# AlAs (zinc blende): setting the surface energy by thickness of a film with (110) faces

Using VASP 6.6.1 with PBEsol, runs for AlAs (zinc blende) at different values of thickness of a film with (110) faces are made until the surface energy comes within 0.001 J/m² of 0.811 J/m². Of all possible settings, only 4, 8, 12 and 16.1 Å can be used in a run.

First run at 8 Å: 0.801 J/m². Below target so far. To find out which way to go, the next run is at 16.1 Å and gives 0.814 J/m². The target lies between the results at 8 Å and 16.1 Å, so the next run is at 12 Å, between the two. It gives 0.811 J/m². Close enough to 0.811 J/m². Done after three runs.